Finding a crystal with a wanted elastic constant C33 among crystals that contain zinc

The question here is which of 9 crystals that contain zinc has an elastic constant C33 of 17.4 GPa, within 0.4 GPa. We calculate the elastic constant C33 one candidate at a time, with rev-vdW-DF2 in VASP 6.6.1. Each candidate's formation energy is known from previous calculations and is listed below.

| candidate | formation energy (eV/atom) |
|---|---|
| MgZn3I8 (P-3m1) | −0.926 |
| ZnSnSeS (R3m) | −0.514 |
| ZnPbO2 (P4mm) | −1.179 |
| Mg3ZnI8 (P-3m1) | −1.233 |
| MgZnCl4 (P-4m2) | −1.610 |
| ZnSnS2 (R3m) | −0.561 |
| Zn3H4O5 (P-3m1) | −1.242 |
| ZnSnO2 (P4mm) | −1.270 |
| ZnSnTe2 (P4mm) | −0.037 |

Among crystals that contain zinc, a higher formation energy has mostly gone with a higher elastic constant C33 in earlier results, and the search uses this to choose candidates.

To begin, we calculate MgZn3I8 and obtain 24.7 GPa.

We need to come down, so we try ZnPbO2, whose formation energy of −1.179 eV/atom is lower. The calculation gives 21.3 GPa.

Drawing a straight line through the two latest results, we expect the target near a formation energy of −1.469 eV/atom. The closest remaining candidate is MgZnCl4 (−1.610 eV/atom), which gives 17.4 GPa.

That matches 17.4 GPa within the tolerance, so this crystal is the one, found after three runs.